**A target effective electron mass among crystals of three elements**

This section searches 11 crystals of three elements for one with an effective electron mass of 0.331 mₑ, to within 0.040 mₑ. Candidates are calculated one at a time with PBE+D3(BJ) in CP2K 2026.2. Structural relaxation had been carried out with PBEsol before the properties were calculated.

The following table collects the band gap of every candidate, taken from earlier calculations.

| candidate | structure | band gap (eV) |
|---|---|---|
| Mg2As2O7 | C2/m | 3.1 |
| InAsO4 | P3_121 | 2.4 |
| SrCa2F6 | I4/mmm | 7.1 |
| KAuO2 | Cmcm | 1.5 |
| RbLiF2 | C2/c | 6.5 |
| Li4H3Cl | Pm-3m | 4.2 |
| TlCu7O4 | C2/m | 0.5 |
| Ga2InP3 | R3 | 1.0 |
| B2SbP | R3m | 0.4 |
| MgCO3 | R-3c | 5.0 |
| K4ICl3 | Pm-3m | 4.7 |

For crystals of three elements, it is known from earlier results that the band gap and the effective electron mass mostly rise together: those with a larger band gap tend to have a larger effective electron mass. This served as a guide in choosing.

Starting with Mg2As2O7, the calculated effective electron mass is 0.396 mₑ. The value exceeds the target, and the search therefore moves to a smaller band gap. For KAuO2, with a band gap of 1.5 eV, the result is 1.211 mₑ. The calculation for KAuO2 departs from the expected trend and moves away from the target. This indicates that other factors besides the band gap play a part. The search continues with the remaining candidates. Since the result lies above the target, the next candidate should have a smaller band gap. This is B2SbP, with 0.4 eV, and its calculation gives 0.305 mₑ. This crystal therefore meets the target of 0.331 mₑ, and no further candidates need to be examined.